At which pressure does SiGeO4 (C2/m) reach a lattice parameter c of 8.604 Å, within 0.004 Å? This is determined by calculations with PBEsol in Quantum ESPRESSO. Runs exist for 0, 1.5, 3 and 6 GPa only. Other settings are not covered.

A first calculation at 0 GPa gives 8.644 Å. 1.5 GPa is chosen next. The value so far is too high, and pressure usually shortens the lattice parameters. The run with 1.5 GPa gives 8.623 Å.

Fitting a straight line to the last two results puts the target near 2.9 GPa. The run at 3 GPa, the closest available setting, gives 8.604 Å. The result matches 8.604 Å within the tolerance. The search ends after three runs.